### Searching crystals of space group P-6m2 that contain nitrogen for a chosen mean nearest-neighbour distance

In this example we search among 12 crystals of space group P-6m2 that contain nitrogen. The goal is a mean nearest-neighbour distance of 1.8838 Å, within 0.0100 Å. We run PET-MAD-S 1.6 calculations in UPET 0.3.1, one candidate after another. We already know the mean atomic mass of each candidate. They are shown in the table below.

```
candidate,mean atomic mass (u)
W2Mo3N5,72.56
ZnSnN2,53.03
HfMo3N4,65.30
Sc2TiAgN4,37.71
Mo2PN,59.22
TaNb2CN2,67.80
TaNbCN,74.97
La2SnS2N2,69.81
Ta2NbN3,82.80
Nb2Mo3N5,54.37
Ga2CuSiN4,35.89
Ga2CuGeN4,41.46
```

Earlier results for crystals of space group P-6m2 that contain nitrogen show a trend. Those with a higher mean atomic mass mostly have a larger mean nearest-neighbour distance. We use this to guide our choice. First we calculate Sc2TiAgN4. The result is 2.0565 Å. This result is too high. So we pick a crystal with a lower mean atomic mass. We choose Ga2CuSiN4, whose mean atomic mass is 35.89 u. It gives 1.8817 Å. So this crystal matches the target of 1.8838 Å. We can stop the search now.